### The band gap across crystals of space group P3m1: finding a match to a target

We have 11 crystals of space group P3m1 and want one with a band gap of 5.56 eV, give or take 0.10 eV. The band gap is obtained from TASK calculations in GPAW, for one candidate after another. The crystal structures had been relaxed beforehand with a different method, PBE. The table below gives the known mean atomic mass of each candidate.

| candidate | mean atomic mass (u) |
|---|---|
| Si3GeC4 | 25.62 |
| Si3PbC4 | 42.44 |
| Zn3CdTe4 | 102.37 |
| Si3SnC4 | 31.38 |
| GaAl3N4 | 25.84 |
| AlGa2As3 | 65.20 |
| Zn2CdSeS2 | 64.38 |
| Zn2SeS | 60.45 |
| AlBN2 | 16.45 |
| Al2GaAsP2 | 43.43 |
| Cd6TeSe2S3 | 88.02 |

The choice is guided by what earlier results show for crystals of space group P3m1, namely that a higher mean atomic mass mostly comes with a smaller band gap.

1. The first candidate is Cd6TeSe2S3, with a band gap of 1.14 eV.
2. That is too low, so next we take a crystal with a lower mean atomic mass: AlBN2, whose mean atomic mass is 16.45 u. It gives 5.58 eV.

The search is therefore over: this crystal meets the requirement.